At which biaxial strain in the (110) plane does GeC (zinc blende) reach a volume per atom of 12.42 Å³, within 0.02 Å³? GFN1-xTB calculations in tblite 0.8.0 answer this. Only the settings -2.25, -1.5, -0.75 and 0 % are available for runs.

The run at −1.5 % comes out at 12.15 Å³. Because stretching a crystal usually gives it more volume, a value that is too low calls for 0 %. Result: 12.42 Å³. This is within the tolerance of the target, so the search ends.